**Determination of the biaxial strain in the (111) plane required for a given maximum zone-centre phonon frequency without LO shift of SiGe7 (P-43m)**

The question is at which biaxial strain in the (111) plane the maximum zone-centre phonon frequency without LO shift of SiGe7 (P-43m) reaches 385.21 cm⁻¹, within 0.90 cm⁻¹. It is answered by calculations with LDA in CP2K. At settings other than -1.6, -0.8, 0, +0.8 and +1.6 %, no runs could be done.

The calculation at 0 % serves as a starting point and gives 388.10 cm⁻¹.

This value is too high. Since a single run does not indicate in which direction to proceed, a second run is made at +0.8 %. It gives 385.78 cm⁻¹. This lies within the tolerance, and the search ends after two runs.